Which of 12 crystals of three elements has a Debye temperature of 412.25 K, within 10.00 K? The Debye temperature is calculated for one candidate at a time, with SevenNet-l3i5 in SevenNet 0.13.0.

The table below gives the mean atomic mass of each candidate, which is already known.

```
candidate            mean atomic mass (u)
V6AlAs (Pm-3)                       50.94
FeCoPt6 (P4mm)                     160.66
MgSiP2 (I-42d)                      28.58
Ni2SiGe (Pmc2_1)                    54.53
LiBiO3 (R-3)                        52.78
Sn4TeSe3 (Cmmm)                    104.92
Rh3Si2Se2 (R-3m)                    74.69
SiSn3O8 (C2)                        42.68
Mg4Ga2O7 (P6_3/mmc)                 26.82
Al3Ni2Ru (P-3m1)                    49.90
Mg3ZnF8 (Immm)                      24.19
Y3TiO6 (R3)                         41.06
```

We choose candidates using a trend in earlier results for crystals of three elements. In these, the Debye temperature is mostly lower when the mean atomic mass is higher. First, Sn4TeSe3 is calculated. The result is 206.28 K. This is too low, so the next candidate has a lower mean atomic mass: Mg3ZnF8, with 24.19 u. It gives 531.15 K. A straight line through the last two results puts the target at a mean atomic mass of about 53.74 u. Of the candidates left, Ni2SiGe comes nearest, with 54.53 u. It gives 379.10 K. A linear estimate from the last two results gives a mean atomic mass of about 47.92 u. The closest remaining candidate is Al3Ni2Ru, at 49.90 u. It gives 393.27 K. This is under the target. Next is SiSn3O8, with a lower mean atomic mass of 42.68 u. The result is 394.30 K. The result is below the target. The next choice is Y3TiO6, with a lower mean atomic mass of 41.06 u. It gives 415.40 K. The value fits the target within the tolerance. The search ends after six runs.